The question addressed by these r2SCAN+rVV10 calculations in the unnamed code is at which strain along [1-100] under uniaxial stress the transverse strain of V2GaC (P6_3/mmc) equals 0.222 %, within a tolerance of 0.020 %. Only the settings -1, -0.5, +0.5 and +1 % were available for the runs.

Starting from +0.5 %, the first result is -0.111 %. At this point the result is too low. It is known that a crystal that is stretched in one direction usually shrinks across it. This points the search toward -1 %, where the value is 0.225 %. The value is close enough to the target, and the search ends after two runs.